## Which of the crystals that contain gadolinium has the wanted volume per atom

Among 12 crystals that contain gadolinium, we look for one with a volume per atom of 18.826 Å³, to within 0.500 Å³. Each candidate is calculated in turn with PBEsol, using VASP 6.6.1. For every candidate we already have the mean atomic mass, and the table gives it.

| candidate | structure | mean atomic mass (u) |
|---|---|---|
| GdIn3 | Cu3Au type | 125.4 |
| Gd2TeO2 | I4/mmm | 94.8 |
| KGdSn2O6 | P4/mmm | 53.0 |
| GdAuSb2 | P4/nmm | 149.4 |
| GdCr2Ge2 | I4/mmm | 81.3 |
| GdAlO3 | R-3c | 46.4 |
| GdS | zinc blende | 94.7 |
| Gd2CF2 | P-3m1 | 72.9 |
| KGdCo2O6 | P4/mmm | 41.0 |
| GdYPt2Sn2 | R3m | 145.6 |
| GdIrSi3 | I4mm | 86.7 |
| GdNiSi | P4/nmm | 81.3 |

We are guided by earlier results for crystals that contain gadolinium, in which those with a higher mean atomic mass mostly show a larger volume per atom.

1. We start with Gd2CF2, which gives 15.111 Å³.
2. Since the value is too low, we pick a candidate with a higher mean atomic mass. That is Gd2TeO2, at 94.8 u, which yields 19.167 Å³.

The search is complete after two runs, since this crystal meets the requirement.